At what biaxial strain in the (001) plane does the minimum optical phonon frequency of ZrHfN2 (P4/mmm) reach 143.28 cm⁻¹, within 1.00 cm⁻¹? Calculations with PET-MAD-S 1.6 in UPET answer this. Only -3, -2, -1 and 0 % are open to calculation.

We start at 0 % and get 147.39 cm⁻¹. The result is too high, and the first run sat at the edge of the range. So only one direction is left. Running -2 % gives 132.87 cm⁻¹. A straight line through the last two runs reaches the target near -0.6 %. The nearest available setting is -1 %, which gives 143.45 cm⁻¹. That is within the tolerance, so no further run is needed. Total: three runs.

Below is every run so far, listed in order of execution.

<table>
<tr><th>strain (%)</th><th>min. optical phonon at Γ (cm⁻¹)</th></tr>
<tr><td>0</td><td>147.39</td></tr>
<tr><td>-2</td><td>132.87</td></tr>
<tr><td>-1</td><td>143.45</td></tr>
</table>